Which strain along [001] under uniaxial stress brings the volume per atom of SrSnO3 (I4/mcm) to 13.47 Å³, within 0.01 Å³, can be answered with rigid-ion Morse calculations in LAMMPS, and that is what was done here. The calculations can only be done at 0, +0.75, +1.5 and +2.25 %, not at values in between.

At 0 %, the first result is 13.38 Å³. At this point the result is too low. We know that stretching a crystal usually gives it more volume, so the search moves to +0.75 %, and that run gives 13.42 Å³. A straight line through the last two runs reaches the target at about +1.69 %. The nearest available setting is +1.5 %, which gives 13.47 Å³. This is close enough to the target of 13.47 Å³, and the search ends after three runs.